Calculations with GLLB-SC, performed in GPAW, are used to determine the biaxial strain in its plane at which Ge2Sn2Se5S3 (single layer) attains a band gap of 1.07 eV, within 0.02 eV. Before these calculations, the structures had been relaxed with PBEsol. The admissible settings for a run are limited to -2.4, -1.2, 0, +1.2 and +2.4 %.

A first calculation at -2.4 % gives a value of 0.66 eV.
The value from the first run was too low, and that run already used an extreme setting. So the search can only go one way. -1.2 % comes next and gives 0.78 eV.
A straight line through the last two runs reaches the target at about +1.7 %. The nearest available setting, +1.2 %, gives 1.01 eV.
The last step went the right way but not far enough, so the next run is made further on, at +2.4 %. It gives 1.11 eV.
For +2.4 % the result was 1.11 eV, the closest obtained to the target of 1.07 eV. It nevertheless lies outside the tolerance, as does the result for the other neighbouring setting, and no setting between +1.2 % and +2.4 % is available. Linear interpolation between them gives about +1.9 %.